# Finding the share of Sc replaced by In that gives Sc3AlN4 (Pmmm) a target formation energy

The task was to determine at which share of Sc replaced by In Sc3AlN4 (Pmmm) has a formation energy of -2.0451 eV/atom to within 0.0900 eV/atom. I answered it with PBEsol runs in SIESTA 5.4.2. The available settings are limited to 0, 33.3, 66.7 and 100 %, and I have no runs at any other value.

Starting point: 100 %, result -0.2931 eV/atom. I started at the end of the available range and got a value that was too high. That leaves only the settings on one side, and I continued with 33.3 %, which gave -1.4800 eV/atom.

A straight line through the last two runs reaches the target at about 2 %. The nearest available setting is 0 %, which gave -2.1050 eV/atom. With -2.1050 eV/atom at 0 %, the target of -2.0451 eV/atom is met after three runs.